**Screening of crystals of two elements for a given maximum atomic spin moment**

Among 16 crystals of two elements, we seek one with a maximum atomic spin moment of 2.72 μB within 0.07 μB. The calculations use optB86b-vdW as implemented in VASP 6.6.1, one candidate at a time.

Earlier calculations give the density of states near the Fermi level of each candidate, as listed below.

| candidate | structure | DOS within 0.2 eV of the Fermi level (states/eV per atom) |
|---|---|---|
| Fe2Ni | Cmme | 1.088 |
| ZnCo | WC type | 1.166 |
| CoPt | WC type | 1.022 |
| CoCu | WC type | 1.053 |
| MnFe | CsCl type | 1.150 |
| Mn2Ni | P4/nmm | 1.386 |
| Co2Ni | P4/nmm | 1.120 |
| CoRu2 | Fmmm | 1.628 |
| CoO | rock salt | 2.085 |
| MnPd | CsCl type | 0.567 |
| FeCo | CsCl type | 0.847 |
| CdCo | WC type | 1.320 |
| ZnFe | CsCl type | 1.095 |
| Fe2Co | Fmmm | 0.782 |
| FeNi | CsCl type | 1.577 |
| Ni3Pt | Cu3Au type | 1.652 |

The choice of candidates follows a trend in earlier results for crystals of two elements. There, a higher density of states near the Fermi level mostly comes with a smaller maximum atomic spin moment. CoPt is calculated first. The result is 1.88 μB. This falls short of the target. The next candidate has a lower density of states near the Fermi level. We choose MnPd, with 0.567 states/eV per atom, which yields 3.90 μB. Fitting a straight line to the last two results gives a density of states near the Fermi level of about 0.833 states/eV per atom. Of the candidates left, FeCo lies closest with 0.847 states/eV per atom. The calculation returns 2.69 μB. This lies within the tolerance, so this crystal is the one looked for.